We look for a crystal with a mean nearest-neighbour distance of 2.6581 Å, within 0.0200 Å, among 12 crystals of four elements, calculating one candidate after another with PBE+D3(BJ) in CP2K.

The candidates and their known values of mean atomic mass are these:

```
candidate    structure  mean atomic mass (u)
Ga2In2Sb3As        R3m                 101.2
SrCa3Zn2As4       Amm2                  63.8
GaB5Sb3N3           C2                  44.3
CuGePF          P4/mmm                  46.5
SrCaPI            Pmm2                  71.4
Al2GaSb2As        P3m1                  73.7
SrCa3Zn2P4        Amm2                  46.3
MgCdGe2As4         I-4                  72.7
Ga3InAs2N2        Amm2                  62.7
Ga2In4SbAs5         C2                  91.3
AlGa3P2N2         P3m1                  40.8
Al2Ga2Sb3P        P3m1                  73.7
```

Earlier results for crystals of four elements show that those with a higher mean atomic mass mostly have a larger mean nearest-neighbour distance as well, which helps to guide the choice.

1. First up is GaB5Sb3N3: its mean nearest-neighbour distance comes out at 1.7044 Å.
2. To bring the value up, the next choice has a higher mean atomic mass: Ga2In2Sb3As, at 101.2 u, giving 2.6647 Å.

This is the crystal being sought, so the search ends here.